Using PBEsol in the unnamed code, I calculate the band gap of 14 crystals that contain hydrogen one at a time until one gives 1.686 eV within 0.200 eV.

I list below the formation energy of each candidate, as known from earlier calculations.

| candidate | structure | formation energy (eV/atom) |
|---|---|---|
| Zn2AsH | P4/mmm | 0.148 |
| NaH3SeO5 | Cc | −1.123 |
| NaLi3H8N4 | C2 | −0.506 |
| Cs2LiGaH4F2 | C2/m | −1.116 |
| PdSnH6 | R-3 | 0.156 |
| Ca2AsH | P4/mmm | −0.923 |
| Ca4AlGa3Si4H4 | P3m1 | −0.428 |
| CsPH2O4 | P2_1/m | −1.926 |
| MgCuH3F | Amm2 | −0.627 |
| LiH2N | I-4 | −0.560 |
| LiTaP3HO10 | C2 | −2.012 |
| Sr4AlGa3Si4H4 | P3m1 | −0.471 |
| MgH2 | Pnma | −0.159 |
| Cd2AsH | P4/mmm | 0.185 |

I chose candidates with this in mind: among crystals that contain hydrogen, earlier results show that the band gap is mostly smaller where the formation energy is higher. Starting with LiH2N, I obtain a band gap of 3.263 eV. Since the value is above the target, I choose Zn2AsH, whose formation energy is higher at 0.148 eV/atom. Its result is 0.000 eV. The last two results, joined by a straight line, suggest a formation energy of about −0.218 eV/atom. I take MgH2 (−0.159 eV/atom) as the nearest candidate left and get 1.715 eV. This crystal meets the target of 1.686 eV, which ends the search.